This search covers 10 crystals that contain bismuth. The target is a Fermi velocity of 6.72 ×10⁵ m/s, within 0.20 ×10⁵ m/s, and each candidate gets its own AM05 run in SIESTA.

For each candidate, the mean nearest-neighbour distance is known from earlier calculations:

```
candidate	mean nearest-neighbour distance (Å)
InAgBi2 (Immm)	2.9733
YBi (rock salt)	3.1237
SnPbBiP (R3m)	2.7944
Zn3Bi (I4/mmm)	2.9723
BiSb (zinc blende)	3.0756
CoBi (NiAs type)	2.6406
CuBiS2 (R3m)	2.4127
Li2HgBi (F-43m)	3.0554
CuBiTe2 (R3m)	2.7291
CuBiSe2 (R3m)	2.5670
```

In crystals that contain bismuth, a higher Fermi velocity mostly goes with a larger mean nearest-neighbour distance, according to earlier results. This guides the search. First candidate: CuBiSe2, with 3.28 ×10⁵ m/s. That falls short. A larger mean nearest-neighbour distance should help, so we take SnPbBiP with 2.7944 Å. It yields 7.17 ×10⁵ m/s. A line through the last two points suggests a mean nearest-neighbour distance of roughly 2.7681 Å. Among those left, CuBiTe2 is closest at 2.7291 Å and gives 3.53 ×10⁵ m/s. No crystal was found. The wanted mean nearest-neighbour distance should fall between 2.7291 Å and 2.7944 Å, going by the results and the rule behind the search. None of the remaining candidates falls there. SnPbBiP came closest, with 7.17 ×10⁵ m/s. The target was 6.72 ×10⁵ m/s.